## A search by mean nearest-neighbour distance among crystals that contain arsenic

Target: a mean nearest-neighbour distance of 2.4279 Å, within 0.0200 Å. Candidates: 11 crystals that contain arsenic. Method: LDA in CP2K, one calculation at a time. Candidates and their known mean atomic mass:

| candidate | mean atomic mass (u) |
|---|---|
| Al4As3P (Pm-3m) | 45 |
| Ga4AsP3 (P3m1) | 56 |
| Al2AsN (P3m1) | 36 |
| ZnNiAs2Te2 (Pmn2_1) | 88 |
| B2SbAs (R3m) | 55 |
| AlIn2Sb2As (I-4m2) | 96 |
| In2SbAs (I-42d) | 107 |
| InAs (Pa-3) | 95 |
| AlGa7Sb4As4 (P3m1) | 81 |
| InBAs2 (P-4m2) | 69 |
| Al4As3P (Cc) | 45 |

Earlier data on crystals that contain arsenic help here. Those with a higher mean atomic mass tend to have a larger mean nearest-neighbour distance. So the mean atomic mass points to the next candidate.

First candidate: InBAs2, giving 2.2549 Å. Since the result is too low, the next candidate has a higher mean atomic mass. This is ZnNiAs2Te2, with 88 u. Its result: 2.3741 Å. Draw a straight line through the last two results. The target falls at a mean atomic mass of roughly 97 u. Next: AlIn2Sb2As, with 96 u. It gives 2.6444 Å. The last two results define a straight line. It meets the target near a mean atomic mass of 90 u. Closest left: InAs, at 95 u, giving 2.6060 Å. After four runs, no crystal was found. The wanted crystal should have a mean atomic mass from 88 u to 95 u. This follows from the results and from the rule that guided the search. None of the remaining candidates falls in that window. The nearest value came from ZnNiAs2Te2: 2.3741 Å.